I look for the biaxial strain in the (100) plane that gives SiGe7 (Pmm2) a volume per atom of 22.09 Å³, within 0.10 Å³. Method: LDA, run in CP2K 2026.2. My choice is limited to -3, -1.5, 0, +1.5 and +3 %.

First run, at 0 %: 21.51 Å³.

So far the result is too low. I know that stretching a crystal usually gives it more volume. That points to +3 %, and there I got 22.55 Å³.

A linear estimate gives about +1.7 %. I take +1.5 %, the nearest setting, and get 22.03 Å³.

That is within the tolerance, so I stop here.